Among 14 crystals that contain phosphorus, one with a transverse speed of sound of 2.03 km/s (tolerance 0.08 km/s) is sought. Candidates are calculated one by one using PET-OMAD-S in UPET. Earlier calculations give the following values of mean nearest-neighbour distance for the candidates.

| candidate | structure | mean nearest-neighbour distance (Å) |
|---|---|---|
| TaVMoP3 | P-6 | 2.4159 |
| AlIn3P4 | P-43m | 2.4455 |
| MoP | Pnma | 2.4388 |
| Ga3As2P | P3m1 | 2.4019 |
| InPd2P | Pmn2_1 | 2.4988 |
| Al4SbAsP2 | I-42m | 2.4355 |
| NaPN2 | I-42d | 1.8356 |
| K3Cu3P2 | R-3m | 2.6505 |
| In4As3P | Pm | 2.5933 |
| Na3P | P6_3/mmc | 2.8712 |
| GaIn2As2P | P3m1 | 2.4929 |
| SrCuP | P6_3/mmc | 2.6141 |
| Ga6SbAs2P3 | P3m1 | 2.4012 |
| Sr3Zn6Sb3AsP2 | P31m | 2.6428 |

Guiding rule, from earlier results for crystals that contain phosphorus: the mean nearest-neighbour distance and the transverse speed of sound mostly move in opposite directions, so a larger mean nearest-neighbour distance points to a lower transverse speed of sound.

1. NaPN2 is calculated first and gives 5.27 km/s.
2. Too high. Moving to a larger mean nearest-neighbour distance, SrCuP (2.6141 Å) is calculated and yields 3.10 km/s.
3. This is too high, so a crystal with a larger mean nearest-neighbour distance is next: K3Cu3P2, with 2.6505 Å. It gives 1.89 km/s.
4. This is too low, so a crystal with a smaller mean nearest-neighbour distance is next: Sr3Zn6Sb3AsP2, with 2.6428 Å. It gives 1.99 km/s.

This crystal meets the target, and no further candidates need to be checked.